Here we search for the biaxial strain in the (0001) plane that gives Hf2CrN3 (P-3m1) a volume per atom of 11.065 Å³, within 0.020 Å³. Each run is a calculation with PBE+rVV10L in VASP. One practical point before we go on: calculations can be done only at 0, +1.5, +3 and +4.5 %.

We start at 0 % and get 10.605 Å³.

The value so far is too low. Since stretching a crystal usually gives it more volume, the next run uses +3 %, and it gives 10.910 Å³.

A straight line through the last two runs reaches the target at about +4.5 %. The nearest setting available is +4.5 %, and it gives 11.064 Å³.

This falls within the tolerance, so the search is finished.